The question is at which strain along [110] under uniaxial stress the uniaxial stress of Ca3SbAs (Pm-3m) reaches 0.633 GPa, within 0.100 GPa. We answer it with PBEsol calculations in VASP. For this question, the choice is limited to -2.4, -1.2, +1.2 and +2.4 %, since those are the only settings at which runs are possible.

We start at +2.4 %. This gives 1.182 GPa.

The current value is too high, and more stretching needs more tensile stress. This points to +1.2 % as the next setting. The run gives 0.598 GPa.

This falls inside the tolerance, so no further runs are needed. In total the search took two runs.

An interpolation between the runs places an exact 0.633 GPa at about +1.27 %.